The aim is to find the pressure at which the mean nearest-neighbour distance of Pd2Ge (P6_3/mmc) reaches 2.5425 Å, within 0.0020 Å. This is determined by a series of PBEsol calculations in CP2K 2026.2. Calculations are available only at the following settings: 0, 2.5, 5, 7.5 and 10 GPa.

Starting at 0 GPa, one obtains 2.5877 Å. The result up to this point is too high. Given that pressure usually brings the atoms closer together, the setting 2.5 GPa is examined next. It gives 2.5754 Å.

According to a linear estimate based on the last two runs, the target should be met at about 9.2 GPa. At 10 GPa, the nearest setting that can be used, the result is 2.5435 Å. The result lies within the tolerance, so the search is concluded.